Finding the number of layers that gives CuI (P4/nmm) a chosen electron affinity

We want the number of layers that brings the electron affinity of CuI (P4/nmm) to 2.541 eV, to within 0.020 eV. Calculations with r2SCAN+D3(BJ) in VASP 6.6.1 are used to find it. Only the settings 1, 2, 3 and 5 layers can be used for runs.

The search begins with a run at 5 layers, which gives 2.628 eV. The first run used the setting at one end of the available range, and its result was too high. That leaves only the settings on one side, so the workflow moves on to 2 layers, which gives 2.478 eV. Since the results at 2 layers and 5 layers bracket the target, we try 3 layers, which lies between them, and get 2.552 eV. This meets the target within the tolerance, and the search is complete after three runs.

The runs from this workflow are gathered in the table below, in the order of execution.

```
layers  electron affinity (eV)
5                        2.628
2                        2.478
3                        2.552
```